Using PBE in CP2K 2026.2, I search for the thickness of a film with (001) faces that gives NbGe2 (I4/mmm) a density of states near the Fermi level of 0.32 states/eV per atom, with a tolerance of 0.01 states/eV per atom. Calculations can be run at 4.2, 8.5, 12.7 and 17 Å, but not at values in between or beyond these.

At 8.5 Å, the first calculation yields 0.41 states/eV per atom. The value is above the target. With a single run I cannot tell which direction lowers it, so I try 4.2 Å next and get 0.68 states/eV per atom. Since the result moved away from the target, I go the other way, to 12.7 Å, and get 0.36 states/eV per atom. The direction was right, but the step fell short, so the next run is at 17 Å. It yields 0.33 states/eV per atom. The value is within the tolerance, which completes the search in four runs.